Using HSE06@PBE in GPAW, we went through 9 crystals that contain oxygen one candidate at a time, looking for one with a band gap of 3.8 eV, within 0.1 eV. We used structures that had previously been relaxed with r2SCAN.

The mean atomic mass is already known for every candidate and is listed below.

| candidate | structure | mean atomic mass (u) |
|---|---|---|
| HfGe3O8 | C2/m | 43.7 |
| CaSnB2O6 | R-3 | 27.6 |
| LaAlO3 | cubic perovskite | 42.8 |
| BaMgTe2O7 | Ama2 | 48.1 |
| NaLaZr2O6 | I-42m | 44.0 |
| NaNbO3 | cubic perovskite | 32.8 |
| Ba2NbBiO6 | Amm2 | 67.3 |
| WPbO4 | I4_1/a | 75.8 |
| Si3SnO8 | P2 | 27.6 |

Earlier work on crystals that contain oxygen shows that their mean atomic mass and band gap mostly move in opposite directions: a higher mean atomic mass tends to mean a smaller band gap. This informs our choice.

The search starts with Si3SnO8, which gives 5.8 eV. To bring the result down, we pick a crystal with a higher mean atomic mass, namely BaMgTe2O7 (48.1 u), and obtain 3.8 eV. This meets the target of 3.8 eV within the tolerance, so the search ends with this crystal.